This section searches for the share of Si replaced by Sn that brings the lattice parameter c of SiC (wurtzite) to 5.5223 Å, within 0.0400 Å. All runs use PBEsol in VASP. For this question, the available settings are 0, 16.7, 66.7, 83.3 and 100 %, and we cannot compute any values in between.

We start at 0 % and obtain 5.0506 Å. I start at one end of the range, and the result falls short. This leaves settings on one side only. With 66.7 %, the value becomes 5.5360 Å. This lies within the tolerance of the target, so the search ends after two runs.